**Finding the pressure that gives CaHf2PbO6 (P4/mmm) a chosen lattice parameter c**

We seek the pressure at which CaHf2PbO6 (P4/mmm) has a lattice parameter c of 4.072 Å, to within 0.002 Å. The answer comes from PBEsol calculations run in VASP 6.6.1. The accessible settings are limited to 0, 1.5, 3 and 6 GPa.

A first run at 0 GPa gives 4.084 Å. Because pressure usually shortens the lattice parameters, the search can respond to a value that is too high in a definite way. It continues with 1.5 GPa. That run gives 4.072 Å. The run at 1.5 GPa meets the target with a value of 4.072 Å. This required two runs in total.